A survey of crystals of three elements for a chosen minimum optical phonon frequency

The question here is which of 9 crystals of three elements has a minimum optical phonon frequency of 215.13 cm⁻¹, within 5.00 cm⁻¹, with the minimum optical phonon frequency calculated for one candidate at a time at the PET-OMat-S level in UPET. The table below lists the bulk modulus of each candidate, taken from earlier calculations.

| candidate | bulk modulus (GPa) |
|---|---|
| Al5GaN6 (R3) | 188.61 |
| Ta3Si5Ge (C2) | 175.04 |
| Fe2CoGe (F-43m) | 199.43 |
| Al5Cu3Ag2 (C2/m) | 95.48 |
| Ba2CaSi6 (P-3m1) | 52.81 |
| V2SeS (P-6m2) | 105.27 |
| Mn3Fe8Co (R32) | 175.24 |
| NiPdSn2 (P-3m1) | 106.77 |
| ScGa2N3 (P3m1) | 148.85 |

Earlier results for crystals of three elements point to a common trend: where the bulk modulus is higher, the minimum optical phonon frequency is mostly higher as well. This relation guided the choice of candidates.

The search starts with Ta3Si5Ge, for which the calculation gives 102.01 cm⁻¹.

The value lies below the target, which points to a candidate whose bulk modulus is higher. For Fe2CoGe, with 199.43 GPa, the result is 212.65 cm⁻¹.

The calculation for Fe2CoGe gives 212.65 cm⁻¹, which meets the target, so two runs suffice.